### Screening crystals that contain indium for a prescribed Young's modulus

This search goes through 10 crystals that contain indium to find a Young's modulus of 107.10 GPa within 2.00 GPa. The calculations use PBE+D3(BJ) in CP2K 2026.2, one candidate at a time. The table below gives the mean nearest-neighbour distance of each candidate. All values come from earlier calculations.

```
candidate,structure,mean nearest-neighbour distance (Å)
AlInB2Sb4,P-4m2,2.451
GaInSeS,P-6m2,2.516
AlInSbP,P3m1,2.493
LaInTe3,P3m1,2.951
InBAs2,P-4m2,2.283
InTlTe5,I-4,2.890
GaInSe2,R3m,2.578
InP,NiAs type,2.757
GaInSbP,Pmm2,2.531
AlIn2As3,P3m1,2.548
```

Earlier results are available for crystals that contain indium. They show that the Young's modulus mostly falls as the mean nearest-neighbour distance rises, so a larger mean nearest-neighbour distance points to a lower Young's modulus. This guides the selection.

The first calculation, for GaInSeS, gives 46.45 GPa.

This result is too low, so the next candidate should have a smaller mean nearest-neighbour distance. It is AlInB2Sb4, with a mean nearest-neighbour distance of 2.451 Å, and gives 88.51 GPa.

Too low a result calls for a smaller mean nearest-neighbour distance. The candidate InBAs2, at 2.283 Å, gives 105.73 GPa.

This crystal is the one that was sought. Its value matches the target of 107.10 GPa within the tolerance.